Matching a required work function among films that contain copper

Which of 14 films that contain copper has a work function of 4.44 eV, within 0.03 eV? The work function is calculated with PBEsol in VASP, one candidate at a time.

From earlier calculations, the candidates have the following values of mean nearest-neighbour distance:

| candidate | crystal structure | film | mean nearest-neighbour distance (Å) |
|---|---|---|---|
| MgAl2Cu(001) | Cmcm | 3.5 Å | 2.52 |
| CuAuSn(100) | I4/mmm | 8.1 Å | 2.63 |
| AlNiCu2(11-20) | R-3m | 3.9 Å | 2.43 |
| CoCu(100) | C2/m | 4.0 Å | 2.37 |
| Co3Cu(100) | I4/mmm | 5.2 Å | 2.43 |
| CuAg2Sn(100) | Pmmn | 9.2 Å | 2.78 |
| Cu2As(100) | P4/nmm | 9.4 Å | 2.41 |
| CuAuSnBi(11-20) | P3m1 | 6.5 Å | 2.67 |
| CoCu3(111) | Cu3Au type | 4.1 Å | 2.42 |
| LaCuGe(11-20) | P6_3/mmc | 6.4 Å | 2.62 |
| CuAuSn2(010) | Imm2 | 5.3 Å | 2.64 |
| Al3Cu2Ag(11-20) | – | 8 Å, Ag at the surface | 2.58 |
| Al2CuIr(110) | P4/mmm | 8.4 Å | 2.53 |
| ZrCuSn2(100) | P4/nmm | 6.2 Å | 2.78 |

The search is guided by a trend seen in earlier results for films that contain copper: where the mean nearest-neighbour distance is larger, the work function is mostly smaller. The first candidate is CoCu3(111), with a work function of 4.94 eV. To lower the result, a crystal with a larger mean nearest-neighbour distance is taken: CuAuSn(100) (2.63 Å). Its result is 4.45 eV. This is the crystal that was looked for, and the search stops here.